## Search for the shear strain between [110] and [001] at which CaCl2 (fluorite) reaches a given minimum optical phonon frequency

At which shear strain between [110] and [001] does the minimum optical phonon frequency of CaCl2 (fluorite) reach 151.64 cm⁻¹, within 0.60 cm⁻¹? Calculations with PBEsol in VASP answer this. Each run must use one of the following settings: 0, +1.12, +2.25 and +3.38 %.

Starting at +3.38 %, the result is 148.29 cm⁻¹. The first run used an end of the available range and gave a value below the target. Only settings on one side remain, so +1.12 % is run next. It gives 155.68 cm⁻¹. From a straight line through the last two results, the target lies near +2.4 %. At +2.25 %, the closest available setting, the result is 151.94 cm⁻¹. The result lies within the tolerance of the target, and the search stops after three runs.